PBE calculations in VASP 6.6.1 are used to identify, among 12 crystals that contain bismuth, a crystal whose minimum direct gap equals 1.399 eV within 0.080 eV. One candidate is calculated at a time. Below, the candidates are given with the mean nearest-neighbour distance known from earlier calculations.

```
candidate            mean nearest-neighbour distance (Å)
Cs4TaBiCl12 (P-3m1)                                2.760
RbBiS2 (R-3m)                                      2.996
NaZr2BiO6 (P4/mmm)                                 2.228
LaGa2BiO6 (P-3m1)                                  2.037
LuScBi2O6 (P3m1)                                   2.270
TaPb2BiO6 (Pmm2)                                   2.100
KSrTiBiO6 (F-43m)                                  2.169
NaTi2BiO6 (R3)                                     1.976
Ag3BiS3 (R3c)                                      2.464
VBi2SbO8 (I-4)                                     1.931
Na3Bi2PS6 (P-3m1)                                  2.790
Bi2SO2 (I4/mmm)                                    2.511
```

Among crystals that contain bismuth, a smaller minimum direct gap has mostly been found together with a larger mean nearest-neighbour distance in earlier work. The selection is guided accordingly. A value of 1.896 eV is obtained for TaPb2BiO6, the first candidate. The result lies above the target, and the next candidate is therefore LuScBi2O6, whose mean nearest-neighbour distance is larger at 2.270 Å. A value of 1.721 eV is obtained. From a straight line through the two most recent results, a mean nearest-neighbour distance of about 2.583 Å is expected to meet the target. Bi2SO2 (2.511 Å) comes closest among those left and gives 1.592 eV. Linear estimation based on the last two results indicates a mean nearest-neighbour distance of roughly 2.872 Å. The candidate nearest to this, Na3Bi2PS6 at 2.790 Å, results in 0.639 eV. The result lies below the target, and the next candidate is therefore Cs4TaBiCl12, whose mean nearest-neighbour distance is smaller at 2.760 Å. A value of 1.449 eV is obtained. This result is within the tolerance, so this crystal was identified as the one sought.